Which pressure gives Y3Si6N11 (P4bm) the minimum direct gap we want

The question here is at which pressure the minimum direct gap of Y3Si6N11 (P4bm) reaches 3.069 eV, within 0.006 eV. We answer it with PBEsol calculations in SIESTA 5.4.2. Before these calculations, all structures were relaxed with r2SCAN. Only a fixed set of settings is available for runs, namely 0, 3, 6, 9 and 12 GPa.

We start at 0 GPa and get 2.939 eV. With the first run at one end of the range and its value too low, the remaining choices all lie on one side. Running 6 GPa gives 3.000 eV. The last two runs, joined by a straight line, point to about 12.8 GPa. So we take 12 GPa, the closest available setting, which gives 3.068 eV. The target of 3.069 eV is met within the tolerance, and the search ends here.